Target: a formation energy of −0.203 eV/atom (tolerance 0.020 eV/atom) among 12 crystals of space group P3m1. I run PBE+D3(BJ) in GPAW on one candidate after another. From earlier calculations I already have the volume per atom of each candidate:

| candidate | volume per atom (Å³) |
|---|---|
| ZrHfTiTe6 | 27.1 |
| VW3Se3S5 | 18.1 |
| Pt3Te2Se4 | 21.0 |
| Cd2AsI | 33.0 |
| Bi5AsTe3Se3 | 29.7 |
| ReMoSn2S8 | 19.5 |
| Ta2PtWSe8 | 20.7 |
| Ga3SbP2 | 23.2 |
| NbWTe2S2 | 21.3 |
| NbSnTe4 | 28.0 |
| VMoTeSeS2 | 18.9 |
| AlAuSeS | 23.3 |

Among crystals of space group P3m1, a larger volume per atom has mostly gone with a higher formation energy in earlier results, so I let the volume per atom guide my choice.

For ReMoSn2S8, the first candidate, the formation energy is −0.407 eV/atom. The result is too low. Next is Ga3SbP2, with a volume per atom of 23.2 Å³, which is larger. It gives −0.232 eV/atom. Drawing a straight line through the last two points, I expect the target near a volume per atom of 23.8 Å³. I take AlAuSeS (23.3 Å³) and get −0.370 eV/atom. AlAuSeS does not follow the guide: its result is further off. So volume per atom is not the only thing that matters, and I continue. Since the value is too low, I pick NbSnTe4, whose volume per atom is larger at 28.0 Å³. Result: −0.189 eV/atom. This is the crystal sought. Search finished after four runs.